Target: a bulk modulus of 275.90 GPa, within 8.00 GPa. Candidates: 14 crystals of space group C2/m. Method: PET-OMAD-S in UPET, one calculation at a time. Earlier calculations give the mean nearest-neighbour distance of each candidate:

| candidate | mean nearest-neighbour distance (Å) |
|---|---|
| InSb | 3.246 |
| HfNb2C3 | 2.231 |
| Pt2RuTe6 | 2.657 |
| Sc5In2N7 | 2.229 |
| Zr5HfN6 | 2.255 |
| YSc4InN6 | 2.221 |
| Sc3Al2N5 | 2.101 |
| Sn4Te2SeS | 2.970 |
| Y2Al2SiGe | 2.736 |
| Sc4InN5 | 2.205 |
| K4AlAgSn2 | 3.143 |
| YSc5N6 | 2.221 |
| WSiGe | 2.607 |
| Ti5NbN6 | 2.101 |

Earlier data on crystals of space group C2/m help here. Those with a larger mean nearest-neighbour distance tend to have a lower bulk modulus. So the mean nearest-neighbour distance points to the next candidate.

Start with InSb. Result: 48.56 GPa. The value falls short. The choice moves to a smaller mean nearest-neighbour distance: YSc4InN6, at 2.221 Å. It gives 186.77 GPa. Too low. Next comes a crystal with a smaller mean nearest-neighbour distance, Ti5NbN6 (2.101 Å). Result: 274.06 GPa. This crystal matches the target 275.90 GPa. The search stops after three runs.